We search for the strain along the line at right angles to a shortest lattice vector under uniaxial stress that brings the band gap of ZrHfO4 (single layer) to 4.591 eV, within 0.008 eV, using PBE calculations in GPAW. Structural relaxation preceded these calculations and was done with PBEsol. Runs can be made at -1, 0, +1 and +2 % and at no other settings.

The first run, at 0 %, gives 4.546 eV. Too low, and the direction is not yet known. A probe at -1 % gives 4.586 eV. This is within tolerance of the target, 4.591 eV, and the search ends after two runs.